In this example we wanted to know at which pressure the lattice parameter a of Li2TaNbO6 (R3) reached 5.0948 Å, within 0.0060 Å. We answered this with PBE calculations in SIESTA. We restricted ourselves to 0, 2, 4, 6 and 8 GPa, because no calculations could be carried out at any other setting.

The first run, at 0 GPa, gave 5.2069 Å. We were too high at this stage. Since pressure usually shortens the lattice parameters, we moved to 2 GPa, on the side that should correct this. That run gave 5.1736 Å. The last two runs defined a straight line, which met the target at about 6.7 GPa. We chose 6 GPa as the nearest setting, and it gave 5.1177 Å. Using a linear estimate from the last two runs, we expected the target at about 7.6 GPa. The run at 8 GPa, the nearest available setting, gave 5.0917 Å. That was close enough, and the search ended here.